The biaxial strain in the (0001) plane required for the maximum zone-centre phonon frequency without LO shift of NaRhO2 (R-3m) to reach 499.76 cm⁻¹, within a tolerance of 3.00 cm⁻¹, is located by a series of PBEsol runs in VASP. No settings other than -3, -1.5, 0, +1.5 and +3 % were available for the calculations.

A value of 516.48 cm⁻¹ results from the initial calculation at 0 %. Since the value is too high and its dependence on the setting is not yet known, a run at +1.5 % is added, giving 501.34 cm⁻¹. The tolerance is therefore satisfied, and the search was completed after two runs.